### Transverse speed of sound of crystals that contain silicon: selection of a candidate

The question is which of 13 crystals that contain silicon has a transverse speed of sound within 0.09 km/s of 4.73 km/s. MACE-MPA-0 calculations in MACE are done for one candidate at a time. Known values of mean atomic mass for each candidate are given in the table.

```
candidate          structure  mean atomic mass (u)
SnSiO3      cubic perovskite                 38.96
TaPt7Si8                  Pm                110.70
NbW2Si5Ge                 Cm                 74.85
Hf2SiGeO8               P2/c                 48.81
Si4SnC5                I-4m2                 29.11
NiPtSiGe              Pmn2_1                 88.62
Ti3CoSi4                  Pm                 39.36
Si9C                     R3m                 26.48
CoNiPtSi6               I4mm                 53.47
ZrHfSiGeO8               I-4                 41.54
AgSiBO4                  I-4                 30.11
MnCdCoSi                P4mm                 63.59
Zr2SiN4               spinel                 38.08
```

Earlier results for crystals that contain silicon show that those with a higher mean atomic mass mostly have a lower transverse speed of sound. This was used to guide the choice. Si4SnC5 is calculated first. Its transverse speed of sound is 5.42 km/s. The value exceeds the target. Next is Hf2SiGeO8, whose mean atomic mass is higher, at 48.81 u. The result is 3.56 km/s. A straight line through the last two results puts the target at a mean atomic mass of about 36.42 u. Of the crystals left, Zr2SiN4 comes nearest, at 38.08 u, and gives 4.70 km/s. The result matches the target of 4.73 km/s, so this is the crystal sought. The search took three runs.